## Picking one of the indium-doped crystals by its substitution energy

Here we search among crystals. There are 13 indium-doped crystals to choose from. We want a substitution energy of -1.3 eV (within 0.2 eV). Each calculation uses UPET 0.3.1 with PET-MAD-S 1.6 and covers one candidate. Each candidate's change in volume per atom is known from earlier calculations. The table lists them.

| candidate | crystal structure | defect | change in volume (%) |
|---|---|---|---|
| Ta6SnPb | Pm-3 | In-doped, cell of 32 atoms | -0.376 |
| V3Ge | Pm-3n | In-doped, cell of 32 atoms | 1.813 |
| MgAg | CsCl type | In-doped, cell of 32 atoms | 0.615 |
| TiMoN2 | P6_3/mmc | In-doped, cell of 32 atoms | 1.903 |
| YSc5N6 | P2/m | In-doped, cell of 24 atoms | 1.275 |
| Cu2SnBi | P-6m2 | In-doped, cell of 32 atoms | -0.146 |
| TiPtSi | Pnma | In-doped, cell of 24 atoms | 2.831 |
| CaAl2 | cubic Laves | In-doped, cell of 24 atoms | 1.416 |
| TlPt5Si | P4/mmm | In-doped, +2.25% biaxial strain in the (001) plane, cell of 28 atoms | -0.492 |
| CuAgHgSnS4 | I-4 | In-doped, cell of 32 atoms | -0.068 |
| Si4Ge3C | P-43m | In-doped, cell of 32 atoms | 1.934 |
| AlCo | CsCl type | In-doped, cell of 32 atoms | 2.337 |
| Mg2CdAsP | P3m1 | In-doped, cell of 30 atoms | 0.539 |

In earlier results for indium-doped crystals, change in volume per atom and substitution energy mostly rise together. So we pick candidates by their change in volume per atom.

We begin with In-doped TiMoN2. Its calculated substitution energy is 3.6 eV.

Since the value exceeds the target, the next candidate should have a smaller change in volume per atom. This is In-doped TlPt5Si, at -0.492 %, which yields -1.4 eV.

That is our crystal. In total we made two runs.